## Target volume per atom for InP (zinc blende): search over the strain along [001] under uniaxial stress

Sought is the strain along [001] under uniaxial stress at which InP (zinc blende) has a volume per atom of 25.46 Å³ (within 0.01 Å³). Calculations with PBEsol in VASP 6.6.1 are used for this. The runs are restricted to -0.75, 0, +0.75 and +1.5 %.

First, 0 % is tried. This gives 25.40 Å³. Because stretching a crystal usually gives it more volume, a value that is too low indicates on which side the next setting should lie. The setting +1.5 % was taken and yielded 25.51 Å³.

The last two runs are joined by a straight line, which meets the target at about +0.82 %. The nearest setting, +0.75 %, gives 25.45 Å³. The target of 25.46 Å³ is reached within the tolerance. No further settings were tried.